Adjustment of biaxial strain in the (11-20) plane to reach the required band gap of BaTiO3 (R3m)

At which biaxial strain in the (11-20) plane does the band gap of BaTiO3 (R3m) come to 2.09 eV, within 0.02 eV? PBEsol calculations in CP2K were used to find out. Only the settings -1.6, -0.8, 0, +0.8 and +1.6 % were available for runs.

At 0 %, the initial run yielded 2.33 eV. The first value was above the target. A probe at -1.6 % was made next and yielded 2.10 eV. At -1.6 %, the value of 2.10 eV was within tolerance, and the search ended after two runs.